## Adjusting the uniaxial stress of SrRuO3 (I4/mcm) by strain along [100] under uniaxial stress

The aim is to find the strain along [100] under uniaxial stress at which the uniaxial stress of SrRuO3 (I4/mcm) reaches 2.560 GPa, within 0.500 GPa. This is determined by calculations with PBEsol in VASP 6.6.1. Calculations are available only at the following settings: -2.4, -1.2, +1.2 and +2.4 %.

At −2.4 %, the starting point, the calculation returns −4.651 GPa. The present value is too low. As more stretching needs more tensile stress, the appropriate next setting is +1.2 %. The calculation at this setting gives 2.221 GPa. This is sufficiently close to 2.560 GPa, and the search concludes at this point.